Adjusting strain along [0001] under uniaxial stress to reach a target band gap in MgZn3O4 (P3m1)

Calculations at the r2SCAN level in Quantum ESPRESSO 7.5 are used here to find at which strain along [0001] under uniaxial stress the band gap of MgZn3O4 (P3m1) equals 1.651 eV, within 0.008 eV. Before these calculations, all structures were relaxed with PBEsol. We can run the calculations at 0, +1.5, +3 and +4.5 %, and at no other settings.

A first run at 0 % comes out at 1.704 eV. Starting from an end setting gave a result that is too high. The search therefore proceeds in the one direction left open, to +1.5 %, where the result is 1.669 eV. Since the value moved the right way but fell short, +3 % is tried next, with a result of 1.627 eV. Neither +1.5 % nor +3 % is close enough, although these neighbouring settings give results on either side of 1.651 eV. Of the two, +1.5 % is closer, at 1.669 eV. A linear estimate between them reaches the target at roughly +2.1 %.